# Setting the density of FePI (Pmn2_1) by strain along [010] under uniaxial stress

At what strain along [010] under uniaxial stress does the density of FePI (Pmn2_1) reach 6.837 g/cm³, within 0.008 g/cm³? Calculations with PBEsol+U in VASP 6.6.1 answer this. Only -2, -1, 0, +1 and +2 % are open to calculation.

The first setting tried is 0 %. It yields 6.763 g/cm³. The result is too low, and stretching a crystal usually lowers its density. So −2 % is the next setting. It yields 6.838 g/cm³. With 6.838 g/cm³, the run at −2 % meets the target of 6.837 g/cm³. In total, two runs were needed. An interpolation between runs puts exactly 6.837 g/cm³ at about −1.97 %.